# Finding the thickness of a film with (100) faces that gives HfO2 (P4_2/nmc) a chosen electron affinity

For HfO2 (P4_2/nmc), I searched for the thickness of a film with (100) faces that gives an electron affinity of 2.098 eV within 0.020 eV, using calculations with PBEsol in Quantum ESPRESSO 7.5. My calculations are limited to the settings 3.6, 5.3, 7.1 and 8.9 Å.

My first run, at 8.9 Å, gave 1.863 eV. The starting setting was already at the limit of the range, and the value was too low, so only one direction was left to search. The run with 7.1 Å gave 2.028 eV. I had moved in the right direction but was still short of the target, so my next run was at 5.3 Å, further along. The result was 2.098 eV. Because this result is within the tolerance of the target, I did not need any further runs.